We look for the strain along [001] under uniaxial stress that brings the uniaxial stress of ScInN2 (P4/mmm) to 1.5 GPa, allowing a tolerance of 0.3 GPa. The calculations use optB88-vdW in SIESTA 5.4.2. Calculations are available only at -1.5, -0.75, +0.75 and +1.5 %, so the answer has to be one of these settings.

Starting at +1.5 %, we find 3.0 GPa. +0.75 % is the next choice: the value is too high, and more stretching needs more tensile stress. It yields 1.5 GPa. The result is therefore acceptable and no further runs are needed.